Which of 13 crystals that contain magnesium has a band gap of 1.62 eV, within 0.30 eV? The band gap is calculated for one candidate at a time with GLLB-SC in GPAW 26.7.0. Relaxation of the crystal structures had been carried out earlier, with PBEsol. The following table gives the mean atomic mass, which is known for all candidates.

| candidate | mean atomic mass (u) |
|---|---|
| Mg4TeSe3 (P3m1) | 58 |
| MgZn2O3 (Immm) | 34 |
| MgF2 (rutile) | 21 |
| MgPb3Te2Se2 (P3m1) | 132 |
| Mg2PBr (P-6m2) | 40 |
| Sr3MgO4 (Pm-3m) | 44 |
| MgZn2SeS2 (I-4m2) | 50 |
| Mg3Pb3Se2S4 (Cm) | 82 |
| MgSnPbBr6 (P312) | 92 |
| MgZnSeS (R3m) | 50 |
| MgSiN2 (I-42d) | 20 |
| Ca2Mg2As2IBr (Pmm2) | 61 |
| Mg3CdF8 (Amm2) | 28 |

In crystals that contain magnesium, as earlier results show, those with a higher mean atomic mass mostly have a smaller band gap. The search is directed accordingly.

A first calculation for MgSnPbBr6 yields 3.35 eV. With the result above the target, we continue with MgPb3Te2Se2, whose mean atomic mass is higher at 132 u. It gives 1.60 eV. This value agrees with the target of 1.62 eV within the tolerance, so this crystal is the one looked for.